## Finding a crystal with a given volume per atom among crystals of space group R3

The task is to find, among 13 crystals of space group R3, a crystal whose volume per atom is 13.31 Å³ within 0.20 Å³. We use SevenNet-l3i5 in SevenNet 0.13.0 and calculate one candidate after the other. The table below lists the mean atomic mass of each candidate, which is already known.

| candidate | mean atomic mass (u) |
|---|---|
| Fe4Si3Ge | 47.5 |
| Li2GeTeO6 | 31.0 |
| Li2ZnCdF6 | 30.6 |
| Ti3GaO6 | 30.9 |
| Al2Hg3S6 | 77.1 |
| ScInBi2O6 | 67.4 |
| Fe2BiSbO6 | 53.8 |
| MgTi2GeO6 | 28.9 |
| ScHfTiCuO6 | 43.1 |
| Y3Al4GaO12 | 31.8 |
| Li2NbBiO6 | 41.2 |
| YAlIn2O6 | 44.2 |
| LaScFeBiO6 | 54.5 |

For crystals of space group R3, a higher mean atomic mass mostly goes with a larger volume per atom, according to earlier results. This helps us decide which candidate to try.

First we calculate Al2Hg3S6 and obtain 25.52 Å³. We need a lower result, which points to a lower mean atomic mass. Ti3GaO6, with 30.9 u, gives 10.58 Å³. From a linear estimate based on the last two runs, the target should lie at a mean atomic mass near 39.3 u. The closest candidate left is Li2NbBiO6, with 41.2 u. Its result is 12.39 Å³. A linear estimate gives a mean atomic mass of about 46.4 u for the target. The nearest remaining candidate is Fe4Si3Ge (47.5 u), which gives 11.34 Å³. Fe4Si3Ge does not follow the rule of thumb and moves us away from the target. The mean atomic mass is only a rough guide, so we carry on. We need a higher result, which points to a higher mean atomic mass. LaScFeBiO6, with 54.5 u, gives 13.28 Å³. We are within the tolerance now, so the search stops here with this crystal after five runs.